The task is to find which of 11 crystals that contain copper has a density of 7.9 g/cm³, within 0.3 g/cm³. Single-candidate runs with PBE in the unnamed plane-wave code are used. Known mean atomic mass of the candidates:

```
candidate   structure  mean atomic mass (u)
CuAsH2O4       Pna2_1                 25.56
GaCoCuAs       Pmn2_1                 66.78
NiCuAg4Sb2       Pmm2                 99.65
Al4CuAg          Cmme                 46.56
LiCuO          I4/mmm                 28.83
GaInCuAgO4       P3m1                 52.49
Ni3Cu3Ir2        P2/c                 93.89
CuAg2AuSn2      P-3m1                118.95
CuAu5Sn6        P-3m1                146.72
LaInCu2O4        C2/m                 55.60
Cu2GeSe3           Cc                 72.77
```

The selection uses a trend seen in earlier results for crystals that contain copper: a higher mean atomic mass mostly comes with a higher density.

Run 1: CuAsH2O4, density 3.3 g/cm³.

The result is too low. Ni3Cu3Ir2, with a higher mean atomic mass of 93.89 u, follows and gives 12.5 g/cm³.

By a linear estimate, the target corresponds to a mean atomic mass of roughly 59.73 u. Of those left, LaInCu2O4, at 55.60 u, is the closest and yields 5.6 g/cm³.

From the last two results, a linear estimate places the target at a mean atomic mass of about 68.36 u. The candidate nearest to this is GaCoCuAs, with a mean atomic mass of 66.78 u. It gives 7.8 g/cm³.

This crystal satisfies the tolerance for the target value 7.9 g/cm³, which ends the search after four runs.